### Selection of point defects in crystals that contain nitrogen by maximum gap near the Fermi level

This entry searches 10 point defects in crystals that contain nitrogen for a maximum gap near the Fermi level of 3.454 eV, within 0.080 eV. Each candidate is calculated in turn with PBE in VASP. Earlier calculations provide these values of the distance to the site's neighbours:

```
candidate   crystal structure                            defect  mean distance to neighbours (Å)
Al2Ga3InN6                 Cm         O-doped, cell of 24 atoms                           2.0860
AlGa4B3N8                Pmm2        Si-doped, cell of 32 atoms                           1.7593
AlN                 rock salt        Pb-doped, cell of 54 atoms                           2.2475
Ge2SiN4                P2_1/m        Sb-doped, cell of 28 atoms                           2.0586
Al2GaN3                P6_3mc        Ge-doped, cell of 48 atoms                           1.9623
ScAlGaN3                 P3m1        Zr-doped, cell of 24 atoms                           2.2239
AlGaInN3                   Cm        Pb-doped, cell of 36 atoms                           2.2993
Sn3N4                   Fd-3m        Al-doped, cell of 28 atoms                           1.9957
Si2GeN4                 I-42d                            25% In                           2.0455
BN                          –  C-doped, sheet, cell of 32 atoms                           1.5142
```

Earlier data on point defects in crystals that contain nitrogen link the distance to the site's neighbours to the maximum gap near the Fermi level. A larger distance to the site's neighbours there mostly means a smaller maximum gap near the Fermi level. This directs the search.

The first candidate is Si-doped AlGa4B3N8. Its maximum gap near the Fermi level comes out at 2.766 eV.

Below the target. The search turns to C-doped BN, whose distance to the site's neighbours is 1.5142 Å, a smaller value. Its result is 3.470 eV.

The search ends with this crystal, after two runs. Its result is within the tolerance.